The question addressed here was at which share of Se replaced by Te the mean nearest-neighbour distance of HgSe (zinc blende) would equal 2.785 Å to within 0.005 Å. It was answered with PBE calculations in Quantum ESPRESSO. The grid of settings comprised 0, 25, 50, 75 and 100 % only.

The initial setting was 0 %, giving 2.713 Å. Since the result from the extreme setting used first was too low, all remaining candidates lay on one side of it. The run with 25 % followed and yielded 2.744 Å. A linear estimate from the last two runs placed the target near 58 %, so the next run was made at 50 %, the closest available setting. It gave 2.773 Å. Since the previous step was in the correct direction but too small, a run at 100 %, further along, was carried out. It yielded 2.886 Å. The target lay between the results at 50 % and 100 %, so the next run was made at 75 %, between them. It gave 2.800 Å. No available setting reproduced the target of 2.785 Å within the tolerance. It lay between the results for the neighbouring settings 50 % and 75 %. The better of these was 50 %, with 2.773 Å, and a straight line through both results crossed the target at approximately 61 %.

Each calculation reported in this section appears in the table below, in the order in which it was run.

```
share replaced (%)	mean nearest-neighbour distance (Å)
0	2.713
25	2.744
50	2.773
100	2.886
75	2.800
```